Among 12 crystals of three elements, I searched for one with a minimum direct gap of 3.6 eV, within 0.1 eV. The calculations used LDA in CP2K, one candidate per run. I looked up the mean nearest-neighbour distance for each candidate in earlier calculations. The table below lists them.

```
candidate  structure  mean nearest-neighbour distance (Å)
KLaS2           R-3m                                2.944
NaSbO3           R-3                                2.054
Al5Sb4As         R3m                                2.577
GeSiC2          P3m1                                1.894
MoTeS             Cm                                2.485
Mg2AsBr         R-3m                                2.721
GaCuS2      P6_3/mmc                                2.188
Al2InN3        I-4m2                                1.931
Sc4Te3Se3       C2/m                                2.682
TiSiS4         P-4m2                                2.194
ZrSiO4         F-43m                                1.668
MoTeSe        P6_3mc                                2.584
```

The choice was guided by earlier results for crystals of three elements. In those, a larger mean nearest-neighbour distance mostly came with a smaller minimum direct gap.

I started with Mg2AsBr, which gives 0.6 eV.

Too low, so I picked GeSiC2, whose mean nearest-neighbour distance is smaller at 1.894 Å. Its result is 3.6 eV.

That settles it, after two runs in total.